## Finding the biaxial strain in the (0001) plane at which SrTiO3 (P6_3/mmc) reaches a target minimum direct gap

At which biaxial strain in the (0001) plane the minimum direct gap of SrTiO3 (P6_3/mmc) comes to 1.71 eV, within 0.01 eV, is settled here by calculations with PBE in GPAW 26.7.0. Within this work, runs are possible at 0, +1.2, +2.4 and +3.6 % and at no other settings.

The first run, at 0 %, gives 1.84 eV. A value that is too high at an end of the range leaves just one direction to go. So the search moves to +1.2 %. This run gives 1.77 eV. Linear estimation from the last two runs gives about +2.2 %. Of the available settings, +2.4 % lies nearest, and it yields 1.70 eV. Since this result is close enough to the target of 1.71 eV, the search ends.